The elastic constant C33 of 10 crystals that contain bromine is calculated one candidate at a time, with r2SCAN in the unnamed code, until one reaches 40.81 GPa within 3.00 GPa.

The table gives the mean nearest-neighbour distance of every candidate from earlier calculations.

| candidate | mean nearest-neighbour distance (Å) |
|---|---|
| RbKBr2 (P4/mmm) | 3.49 |
| Cd3Br4F2 (I4/mmm) | 2.42 |
| Ag3Br2Cl (P-3m1) | 2.84 |
| RbPb2AsBr2 (P-6m2) | 3.20 |
| LiNbBr3 (P6_3/mmc) | 2.51 |
| K4BrCl3 (R-3m) | 3.17 |
| CsBa2AsBr2 (P-6m2) | 3.42 |
| RbGe2AsBr2 (P-6m2) | 3.00 |
| MgZr2BrN3 (P4/mmm) | 2.24 |
| RbSn2AsBr2 (P-6m2) | 3.15 |

The choice is guided by earlier results for crystals that contain bromine: a larger mean nearest-neighbour distance usually comes with a lower elastic constant C33.

1. RbPb2AsBr2 is calculated first and gives 57.56 GPa.
2. Too high. Next is a crystal with a larger mean nearest-neighbour distance: CsBa2AsBr2, at 3.42 Å. It gives 41.45 GPa.

This meets the target within the tolerance, so the search ends here with this crystal.